## Screening crystals of space group P3m1 by volume per atom

Problem: which of 17 crystals of space group P3m1 has a volume per atom of 15.841 Å³, within 0.900 Å³? The volume per atom is calculated with PBEsol in VASP, one candidate at a time. Known in advance for every candidate: the mean atomic mass.

| candidate | mean atomic mass (u) |
|---|---|
| Ti3Al3C4 | 27.26 |
| CaLiGaAs2 | 53.32 |
| AlGa3SbN3 | 49.99 |
| MgZnCd2Te4 | 103.11 |
| ZnHg3Se2S2 | 111.15 |
| Si5Sn | 43.19 |
| HgSnPbS3 | 103.78 |
| Si2Sn3Pb3 | 129.24 |
| Al2Ga2AsP3 | 45.16 |
| ZrHfCr4N6 | 46.81 |
| Al8Sb3As4N | 55.93 |
| TaVGe | 101.51 |
| Zr3HfNb2N6 | 60.17 |
| NbMo2CN2 | 54.14 |
| Ag6TeSe5 | 97.47 |
| NbSnPbC | 107.71 |
| Pd3Pt2Si3Ge2 | 93.89 |

In earlier results for crystals of space group P3m1, the mean atomic mass and the volume per atom mostly rise together: a higher mean atomic mass, a larger volume per atom. This trend guides the search among the candidates. ZrHfCr4N6 is calculated first and gives 9.538 Å³. The value is below the target. The next candidate, Zr3HfNb2N6, has a higher mean atomic mass of 60.17 u and yields 11.271 Å³. A straight line through the last two results puts the target at a mean atomic mass of about 95.40 u. Of the remaining candidates, Pd3Pt2Si3Ge2 comes nearest (93.89 u). It gives 16.605 Å³. This crystal meets the target 15.841 Å³ within the tolerance, so it is the one sought. The search ends after three runs.